Calculations with SIESTA at the vdW-DF level were used to find the shear strain between [1-100] and [11-20] for which the effective hole mass of HgS (P3_221) lies within 0.030 mₑ of 1.162 mₑ. Only a fixed set of settings could be run, namely 0, +1.5, +3 and +4.5 %.

The first run, at 0 %, gave 1.524 mₑ.
At the extreme setting used first, the result came out too high. This left settings on one side only, and the following run, at +1.5 %, gave 1.166 mₑ.
This falls within the tolerance, and the search was complete.